CdPb3Se4 (C2/m): setting the minimum direct gap with the biaxial strain in the (100) plane

At what biaxial strain in the (100) plane does the minimum direct gap of CdPb3Se4 (C2/m) come to 0.728 eV, within 0.010 eV? Calculations with PBE in GPAW answer this. All calculations start from crystal structures relaxed with r2SCAN. The available settings are limited to -1.5, 0, +1.5 and +3 %.

At 0 %, the first calculation yields 0.818 eV.

That is too high, and a single run doesn't tell us which way to go, so a second run is made at +1.5 %. It gives 0.887 eV.

The last two runs, joined by a straight line, put the target at roughly -2.0 %. At -1.5 %, the closest setting to that, the result is 0.731 eV.

This lies within the tolerance around the target of 0.728 eV, and the search stops after three runs.